We search for the share of Mg replaced by Ca that brings the volume per atom of MgSe (rock salt) to 21.7 Å³ within 0.3 Å³, using PBEsol in VASP. Runs are available at 0, 25, 50, 75 and 100 % and at no other setting.

Our first run uses 50 % and returns 23.0 Å³. Since the value exceeds the target and one run gives no direction, we add a run at 0 %. It returns 20.2 Å³. The linear estimate from the last two runs points to about 27 %, so we run at 25 %, the closest available setting. It yields 21.7 Å³. The value is close enough to the target, so the search concludes after three runs.